### Going through films with (11-20) faces that contain ruthenium to match a work function

The goal is to find, among 10 films with (11-20) faces that contain ruthenium, one with a work function of 4.58 eV to within 0.03 eV. We compute the work function candidate by candidate, using PBEsol in the unnamed plane-wave code. We can write down the mean nearest-neighbour distance for each candidate, since earlier calculations already give it:

| candidate | crystal structure | film | mean nearest-neighbour distance (Å) |
|---|---|---|---|
| Co2RhRu2(11-20) | R3m | 7.8 Å | 2.447 |
| RuO3(11-20) | P6_322 | 7.1 Å | 1.790 |
| CaRu2O6(11-20) | P-31m | 7.8 Å | 1.900 |
| Co3Ni2Ru(11-20) | P3m1 | 6.3 Å | 2.377 |
| CoRu3Mo3(11-20) | R3m | 5.4 Å | 2.512 |
| V2Ru3Ge2(11-20) | R3m | 6.2 Å | 2.458 |
| RuMo(11-20) | WC type | 6.9 Å | 2.580 |
| TiTaAl2Ru4(11-20) | R-3m | 6.4 Å | 2.557 |
| RuW(11-20) | R-3m | 4.1 Å | 2.500 |
| BaRu2O6(11-20) | P-31m | 7.9 Å | 1.925 |

Because earlier results for films with (11-20) faces that contain ruthenium show a larger mean nearest-neighbour distance mostly paired with a smaller work function, the mean nearest-neighbour distance guides which candidate to try. Starting with RuO3(11-20), we get a work function of 6.59 eV. The result exceeds the target, and the search turns to a larger mean nearest-neighbour distance. The choice is RuMo(11-20), at 2.580 Å, which yields 4.24 eV. From a straight line through the last two results, we'd want a mean nearest-neighbour distance around 2.466 Å. That points to V2Ru3Ge2(11-20) (2.458 Å), with a result of 4.60 eV. This is the crystal that meets 4.58 eV, and we stop.